To locate the biaxial strain in the (001) plane giving a strain normal to the plane of −0.618 % (within 0.100 %) for MnFe2Ni9 (P4/mmm), a series of PBEsol calculations was run in VASP. The grid of settings comprised -1, -0.5, +0.5 and +1 % only.

The initial setting was −1 %, giving 1.141 %. The result was too high. It is known that a crystal that is stretched in a plane usually gets thinner across it. The search therefore moved to +0.5 %, and this run gave −0.576 %. This lay close enough to the target of −0.618 %, and the search stopped after two runs.